The density of crystals of space group P4_2/mmc: a search for a target value

Here we search among crystals. There are 16 crystals of space group P4_2/mmc to choose from. We want a density of 3.99 g/cm³ (within 0.20 g/cm³). Each calculation uses the unnamed code with PBE and covers one candidate. We already know the mean atomic mass for every candidate. Here it is:

```
candidate  mean atomic mass (u)
Ca2ScC                     34.3
AlGaN                      36.9
BC2                        11.6
Be2Al                      15.0
As                         74.9
As2Te                      92.5
BeGe2                      51.4
I                         126.9
Al2O                       23.3
Os2W                      188.1
WGe                       128.2
Al2Si                      27.3
MgBeI4                     90.2
SnTe                      123.2
SnO2                       50.2
KCl                        37.3
```

In earlier results for crystals of space group P4_2/mmc, mean atomic mass and density mostly rise together. So we pick candidates by their mean atomic mass.

First up: Al2O. We get a density of 2.15 g/cm³. Since the value is too low, a crystal with a higher mean atomic mass is chosen next. This is SnO2, with 50.2 u, and it gives 4.09 g/cm³. SnO2 gives 4.09 g/cm³. That meets the target of 3.99 g/cm³. It took two runs.